The question is which of 10 sheets that contain tin reaches an ionisation energy of 4.823 eV, with a tolerance of 0.070 eV. Candidates are calculated individually with PBE in VASP. Before the present calculations, each structure was relaxed with PBEsol.

Earlier calculations give the band gap for every candidate, as shown in the following table.

| candidate | band gap (eV) |
|---|---|
| ZrTiSnSe6 | 0.22 |
| CdSnAs2S6 | 1.12 |
| GeSnSb4Te2Se6 | 0.41 |
| GeSnSb4Te4Se4 | 0.19 |
| GeSnSb4Se8 | 0.33 |
| ZrSnS4 | 0.29 |
| ZrPtSn2S8 | 1.13 |
| GeSnSb4Te6Se2 | 0.54 |
| ZrTiSnS6 | 0.78 |
| GeSnO4 | 3.00 |

In earlier results for sheets that contain tin, the band gap and the ionisation energy mostly rise together: a larger band gap comes with a higher ionisation energy. This is used to select candidates. The search starts with ZrPtSn2S8, which gives 6.445 eV. Above target. Next is GeSnSb4Te4Se4, chosen for its smaller band gap (0.19 eV), with the result 4.821 eV. The calculation for GeSnSb4Te4Se4 gives 4.821 eV, which meets the target of 4.823 eV after two runs.